## Matching the volume per atom of Si2GeO6 (C222) to a goal through the strain along [100] under uniaxial stress

Using PBE in VASP, we look for the strain along [100] under uniaxial stress that brings the volume per atom of Si2GeO6 (C222) to 14.86 Å³, with a tolerance of 0.01 Å³. The available settings are limited to -0.8, 0, +0.8 and +1.6 %.

The first run, at 0 %, gives 14.89 Å³.

Our current value is too high, and stretching a crystal usually gives it more volume. The search therefore moves to -0.8 %, which gives 14.86 Å³.

The result falls within the tolerance, so the search is finished after two runs.